## Screening crystals that contain niobium by volume per atom

Among 12 crystals that contain niobium, one with a volume per atom of 18.6 Å³ is sought, within 0.3 Å³. The candidates are calculated one by one with PBEsol in SIESTA 5.4.2.

Below is the mean atomic mass of each candidate, known before the search.

```json
[
  {"candidate": "NbWMo2 (Heusler)", "mean atomic mass (u)": 117},
  {"candidate": "ScNbSn4 (F222)", "mean atomic mass (u)": 102},
  {"candidate": "HfNbP2 (P6_3mc)", "mean atomic mass (u)": 83},
  {"candidate": "HfNbAs4 (Cm)", "mean atomic mass (u)": 95},
  {"candidate": "NbAlC (P4/nmm)", "mean atomic mass (u)": 44},
  {"candidate": "ZrNbC (P3m1)", "mean atomic mass (u)": 65},
  {"candidate": "NbAg (R-3m)", "mean atomic mass (u)": 100},
  {"candidate": "TaNb2VO8 (P2/m)", "mean atomic mass (u)": 45},
  {"candidate": "Nb2GeC (P6_3/mmc)", "mean atomic mass (u)": 68},
  {"candidate": "LaYTaNbO8 (P2)", "mean atomic mass (u)": 52},
  {"candidate": "NbMn2 (P6_3/mmc)", "mean atomic mass (u)": 68},
  {"candidate": "NbV2N3 (P-6)", "mean atomic mass (u)": 39}
]
```

Candidates are chosen with one trend in mind. In earlier results for crystals that contain niobium, those with a higher mean atomic mass mostly show a larger volume per atom.

The search starts with ZrNbC. The result is 15.1 Å³.

The value falls short of the target. The search moves to a higher mean atomic mass. HfNbAs4 has 95 u and gives 18.7 Å³.

The search is complete after two runs. This crystal meets the target.